Among 12 crystals that contain sulfur, one with an effective hole mass of 0.43 mₑ is sought. The tolerance is 0.02 mₑ. Calculations use PBEsol+D3(BJ) in SIESTA and cover one candidate per run.

The band gap of each candidate is known from earlier calculations. The values are listed below.

| candidate | band gap (eV) |
|---|---|
| SnS2 (Fd-3m) | 0.850 |
| CaMgS2 (P4/mmm) | 2.159 |
| ZnHgS2 (Cm) | 0.711 |
| Li4SO (P-43m) | 2.708 |
| KLaS2 (R-3m) | 2.342 |
| MgCd3Se2S2 (R3m) | 1.008 |
| Li2CdSnS4 (I-42m) | 1.907 |
| Cu2S (Pn-3m) | 1.336 |
| Zn5Se2S3 (R3m) | 1.822 |
| Cd4TeSeS2 (Cm) | 0.564 |
| Ca4Bi2S (I4/mmm) | 0.618 |
| Zn4TeSeS2 (P-42m) | 1.256 |

Earlier results for crystals that contain sulfur show a trend. Those with a larger band gap mostly have a larger effective hole mass. This guides the choice of candidates.

1. The first candidate is Ca4Bi2S. Its effective hole mass comes out as 0.17 mₑ.
2. The last result is too low. A crystal with a larger band gap is next. This is MgCd3Se2S2, with a band gap of 1.008 eV. It gives 0.31 mₑ.
3. Linear estimate: band gap of about 1.342 eV. Nearest remaining candidate: Cu2S, at 1.336 eV. Result: 0.43 mₑ.

This is the crystal looked for. The search concludes.